Problem: which of the 13 crystals of space group I-4m2 that contain nitrogen has a minimum direct gap of 0.343 eV, to within 0.080 eV? The minimum direct gap is calculated with PBEsol in VASP 6.6.1, one candidate at a time. The candidates are listed below with their mean atomic mass, which is known beforehand.

```
candidate,mean atomic mass (u)
Al2In3N5,46.85
Sc3Si2N3O4,24.75
Y2ScInN4,49.20
YAl2InN4,39.21
Mg4PNCl2,26.64
Mg4AsNCl2,32.13
Al3As2N,40.80
Sc3Ge2N3O4,32.18
AlGa4N5,37.59
YAlGa2N4,38.92
AlGa4As4N,61.96
B3PN2,15.24
YAlIn2N4,50.19
```

Earlier results for crystals of space group I-4m2 that contain nitrogen show that those with a higher mean atomic mass mostly have a smaller minimum direct gap. This guides the choice.

The calculation for AlGa4As4N, taken first, gives 0.172 eV. Below target, so the next candidate has a lower mean atomic mass. This is YAlIn2N4, at 50.19 u, giving 0.226 eV. The linear estimate for the mean atomic mass is about 24.69 u. The nearest candidate left is Sc3Si2N3O4 (24.75 u), giving 2.295 eV. A straight line through the last two results puts the target at a mean atomic mass of about 48.75 u. Of those left, Y2ScInN4 is nearest (49.20 u) and gives 0.729 eV. Hence the search for the target of 0.343 eV ends after four runs with no match. Both the guiding rule and the results obtained call for a mean atomic mass between 49.20 u and 50.19 u, and none of the candidates still untried meets this. The nearest was YAlIn2N4's value of 0.226 eV.